Which of 11 crystals that contain molybdenum has a mean nearest-neighbour distance of 2.183 Å, within 0.020 Å? To answer this, the mean nearest-neighbour distance was calculated one candidate at a time using PBEsol in the unnamed plane-wave code.

The table below lists the known mean atomic mass of all the candidates.

| candidate | mean atomic mass (u) |
|---|---|
| Co2RhMo (P4/mmm) | 79.18 |
| TiMoSi4 (C2/m) | 42.69 |
| AgMo (Pmma) | 101.91 |
| WMoSi (R3m) | 102.62 |
| HfTiMo2O8 (P2/m) | 45.52 |
| NbMo (Cmmm) | 94.43 |
| Sr2TiMoO6 (Fm-3m) | 41.51 |
| MoSiSn (P3_212) | 80.92 |
| VW2MoC4 (Pmm2) | 70.33 |
| NbMoN2 (P6_3/mmc) | 54.22 |
| TiNb2Mo3 (P4/mmm) | 86.92 |

Previous results for crystals that contain molybdenum reveal a tendency for a higher mean atomic mass to accompany a larger mean nearest-neighbour distance, and the candidates were chosen with this in mind.

The first calculation was done for TiNb2Mo3, and the result is 2.744 Å.

The value is above the target, so the search moves to a candidate with a lower mean atomic mass. This is Sr2TiMoO6, whose mean atomic mass is 41.51 u, and it gives 2.122 Å.

Drawing a straight line through the last two results, the target would be reached at a mean atomic mass of about 45.96 u, so the nearest remaining candidate, HfTiMo2O8 (45.52 u), was calculated next and gives 1.995 Å.

The value for HfTiMo2O8 moved away from the target instead of toward it, so the mean atomic mass is not the whole story, and further candidates were tried. Since the result is too low, I chose a crystal with a higher mean atomic mass next, namely NbMoN2 (54.22 u), and it gives 2.187 Å.

This is close enough to the target of 2.183 Å, so this crystal is the one that was sought, found after four runs.